## Search over share of Ti replaced by Sn for a chosen volume per atom in TiO2 (rutile)

At which share of Ti replaced by Sn does the volume per atom of TiO2 (rutile) come to 11.8 Å³, within 0.1 Å³? Calculations with PBEsol in VASP 6.6.1 are used to answer this. Calculations are available only at the following settings: 0, 25, 50, 75 and 100 %.

The first setting tried is 0 %, and the value there is 10.4 Å³. The search proceeds to 50 % and obtains 11.3 Å³. This follows from the first run, made at the edge of the range, having returned too low a value, which left only one side to explore. On a straight line through the two latest runs, the target falls at about 78 %. At 75 %, the nearest setting, the value is 11.8 Å³. This value is acceptable, being within the tolerance, and the search concludes with three runs in all.